Here the goal is a band gap of 1.12 eV for AlSb (zinc blende), to within 0.01 eV, by adjusting the pressure. I did the calculations with LDA in FLEUR MaX-R8.1. The crystal structures come from a prior PBEsol relaxation. My runs are limited to 0, 2, 4 and 8 GPa, with nothing in between.

I started at 4 GPa and got 1.05 eV. This is below the target, but one run isn't enough to know where to go, so the second run was at 0 GPa, giving 1.16 eV. A linear estimate from the last two runs gives roughly 1.5 GPa, so the next run was at 2 GPa, the closest I can do, with 1.10 eV. I ended up bracketing 1.12 eV between 0 GPa and 2 GPa. These are adjacent settings and neither gets within the tolerance. Of the two, 2 GPa comes closest at 1.10 eV, and linear interpolation puts the target at about 1.3 GPa.